The question is which thickness of a film with (001) faces gives TiSi (Pnma) a density of states near the Fermi level of 1.253 states/eV per atom, within 0.030 states/eV per atom. It is answered by calculations with LDA, carried out in VASP 6.6.1. The geometries were taken from an earlier relaxation with PBEsol. Calculations are available only at the following settings: 5, 9.9, 14.9 and 19.9 Å.

Starting at 14.9 Å, the result is 0.700 states/eV per atom. The value is too low. As a single run gives no direction, a second is made at 5 Å, giving 1.255 states/eV per atom. This value is acceptable, being within the tolerance, and the search concludes with two runs in all.